Goal: a density of 5.63 g/cm³ (tolerance 0.01 g/cm³) for In4As2PN (Cm), by adjusting the biaxial strain in the (001) plane. Method: LDA in SIESTA 5.4.2. Calculations can be carried out at 0, +0.8, +1.6 and +2.4 % and at no other setting.

I started at 0 % and obtained 5.75 g/cm³. The value so far is too high. Since stretching a crystal usually lowers its density, I moved to +0.8 %, which gave 5.71 g/cm³. A straight line through the last two runs reaches the target at about +2.40 %. The nearest available setting is +2.4 %, which gave 5.63 g/cm³. The result lies within the tolerance of the target, so no further runs are needed.